Finding the strain along [1-100] under uniaxial stress that gives HfNb2Mo3N6 (P3m1) a target volume per atom

At which strain along [1-100] under uniaxial stress does the volume per atom of HfNb2Mo3N6 (P3m1) come to 10.622 Å³, within 0.020 Å³? To answer this, r2SCAN calculations are run in VASP 6.6.1 at several settings. No run can be made at settings other than -3, -1.5, 0, +1.5 and +3 %.

A first run is made at +3 %. It gives 10.711 Å³.

The current result is too high. Since stretching a crystal usually gives it more volume, the next setting is chosen on the side that corrects this, which is +1.5 %. It gives 10.634 Å³.

The search is complete after two runs, because this value is within the tolerance.